## Tuning the formation energy of Y2ScCu3O6 (C2/m) by share of Cu replaced by Ag

The aim is to find the share of Cu replaced by Ag at which Y2ScCu3O6 (C2/m) has a formation energy of -2.5411 eV/atom, within 0.0050 eV/atom. Method: r2SCAN in the unnamed code. The search is limited to 0, 33.3, 66.7 and 100 %, as runs at other settings are not possible.

The first run, at 0 %, gives -2.5894 eV/atom. Starting at the extreme setting left a value that is too low. Every remaining setting lies on one side. The next run uses 33.3 % and gives -2.5399 eV/atom. This meets the target of -2.5411 eV/atom within the tolerance, and the search ends after two runs.